## Which pressure gives Ba2ZrTaO6 (P4/mmm) the required mean nearest-neighbour distance

The task is to find the pressure at which the mean nearest-neighbour distance of Ba2ZrTaO6 (P4/mmm) reaches 2.224 Å, within 0.002 Å. CHGNet 0.3.0 calculations in the chgnet package provide the answer. The setup permits calculations at 0, 2.5, 5 and 7.5 GPa and at no other settings.

A first calculation at 0 GPa returns 2.253 Å.
The current result is too high, and pressure usually brings the atoms closer together. The search therefore tries 5 GPa next and obtains 2.223 Å.
That meets the target of 2.224 Å within the tolerance, and the search stops.
Interpolating the results gives about 4.83 GPa for exactly 2.224 Å.